Find the biaxial strain in the (001) plane for which the in-plane stress of Ni3Cu3Sn2 (Amm2) equals -2.876 GPa, within 0.300 GPa. The calculations use MACE-MPA-0 and run in MACE. Only the following settings can be computed: -1.5, -0.75, +0.75 and +1.5 %.

We start at +1.5 %. The result is 2.687 GPa. We have a value that is too high. It is known that more stretching needs more tensile stress. This points to -0.75 % as the next setting. That run gives -1.475 GPa. Fit a straight line to the last two points. The target falls at about -1.51 %. So the next run is at -1.5 %. It gives -3.003 GPa. This meets the target of -2.876 GPa within the tolerance. The search took three runs.